Using SevenNet 0.13.0 with SevenNet-0, the Debye temperature is calculated for one candidate at a time, to find which of 12 crystals of three elements has a value of 357.2 K, within 10.0 K.

For every candidate, the mean atomic mass is already available, as shown below.

```
candidate              mean atomic mass (u)
AlRhMo (Pmmm)                            75
ZnSnO3 (R3c)                             46
MoAsP (Cm)                               67
Zr2CO (P6_3/mmc)                         53
HfGeO4 (Cmmm)                            53
In2TeS (R-3m)                            97
TiRhAs (half-Heusler)                    75
YbPd4Pt (Cmmm)                          132
Al4Ni3Ag (R-3m)                          49
ScTlS2 (P6_3/mmc)                        78
Nb3RuO8 (R-3)                            42
Ba2TeO5 (C2/c)                           60
```

Among crystals of three elements, the Debye temperature has mostly been found to decrease as the mean atomic mass becomes higher in earlier results, so this helped decide which candidate to try next.

1. MoAsP is calculated first, with a result of 315.9 K.
2. The value is too low. The next choice is therefore Ba2TeO5, which has a lower mean atomic mass of 60 u, and its result is 294.6 K.
3. Here the rule of thumb fails, because the result for Ba2TeO5 moved away from the target. The mean atomic mass alone does not decide the outcome, so the search continues. Since the result is below the target, a crystal with a lower mean atomic mass is chosen next. This is Al4Ni3Ag, whose mean atomic mass is 49 u, and it gives 352.9 K.

This matches the target of 357.2 K within the tolerance, so the search among the crystals ends here.